Required biaxial strain in the (001) plane for a target density in Bi2Sb2P3I3 (Cm)

The density of Bi2Sb2P3I3 (Cm) depends on the biaxial strain in the (001) plane. Target: 6.182 g/cm³, tolerance 0.004 g/cm³. Each run is a PBE+D3(BJ) calculation in GPAW 26.7.0. Results can be obtained only for -1, -0.5, 0, +0.5 and +1 %.

We begin at -0.5 % and get 6.231 g/cm³. It is known that stretching a crystal usually lowers its density. The value is too high, so 0 % is the next setting. It gives 6.205 g/cm³. A linear estimate puts the target near +0.44 %. The run at +0.5 %, the nearest available, gives 6.183 g/cm³. The result is close enough to 6.182 g/cm³. The search ends here, after three runs.